We search 11 films with (11-20) faces that contain tellurium for a crystal with an electron affinity of 2.51 eV, accepting deviations up to 0.05 eV. Each candidate is calculated separately with HSE06@PBE in GPAW. The crystal structures were taken from an earlier relaxation with PBEsol.

For each candidate, the band gap is already known from previous calculations, as the table shows.

```
candidate          crystal structure                   film  band gap (eV)
ZnTe(11-20)                 wurtzite                  4.3 Å          3.573
ZnCd2Te2S(11-20)                P3m1                  6.5 Å          2.370
GeSnTeSe(11-20)                  R3m                  6.3 Å          0.701
GeSnTeS(11-20)                   R3m                  4.2 Å          1.555
TlBiTe2(11-20)                  R-3m                  9.0 Å          1.011
K4TeSe(11-20)                   R-3m                  8.3 Å          2.396
Pb2TeS(11-20)                   P3m1                  4.3 Å          1.630
ZnCd2Te2Se(11-20)               P3m1                  6.6 Å          2.253
Zn2HgTe3(11-20)                 P3m1                  4.4 Å          2.660
GeSn2Te2Se(11-20)               P3m1                  8.5 Å          0.885
Zn2Cd2Te3S(11-20)                  –  9 Å, S at the surface          2.152
```

Among films with (11-20) faces that contain tellurium, a larger band gap has in earlier results mostly gone together with a smaller electron affinity. The search uses this to decide which candidate to try.

The first candidate is Zn2HgTe3(11-20), for which the electron affinity comes out as 3.04 eV. Since the result lies above the target, we turn to a crystal with a larger band gap, namely ZnTe(11-20) at 3.573 eV. It gives 2.54 eV. That agrees with the target of 2.51 eV closely enough, so this is the crystal in question, and the search stops.